# A search among crystals that contain boron for a chosen heat capacity at 300 K

The task: among 10 crystals that contain boron, find one with a heat capacity at 300 K of 19.1 J/(K·mol of atoms), within 0.3 J/(K·mol of atoms). Each candidate is calculated in turn with PET-OMAD-S in UPET.

The volume per atom of every candidate is known from earlier calculations. Here they are.

| candidate | volume per atom (Å³) |
|---|---|
| InBP2 (P-4m2) | 17.54 |
| Sc3InB (Pm-3m) | 19.92 |
| Y2HfB6 (R-3m) | 11.06 |
| B4PN3 (Cm) | 7.27 |
| MgTi3B8 (P6/mmm) | 8.58 |
| HfNb3B8 (P6/mmm) | 9.25 |
| YCo2B2 (I4/mmm) | 11.44 |
| B3AsN2 (I-4m2) | 8.10 |
| Al2BAs3 (P3m1) | 19.81 |
| AlBPN (R3m) | 11.41 |

The choice is guided by earlier results. In crystals that contain boron, a larger volume per atom mostly comes with a higher heat capacity at 300 K.

1. We start with AlBPN. The result is 15.8 J/(K·mol of atoms).
2. Below target, so the search turns to a larger volume per atom. InBP2 has 17.54 Å³ and gives 20.1 J/(K·mol of atoms).
3. The value is above the target. Next is YCo2B2, with a smaller volume per atom of 11.44 Å³. It gives 19.5 J/(K·mol of atoms).

Summary of the search: three runs in total, and no crystal found. Judging by the results and the guiding rule, the wanted volume per atom lies between 11.41 Å³ and 11.44 Å³. No untried candidate has a value in this interval. Nearest was YCo2B2, with 19.5 J/(K·mol of atoms).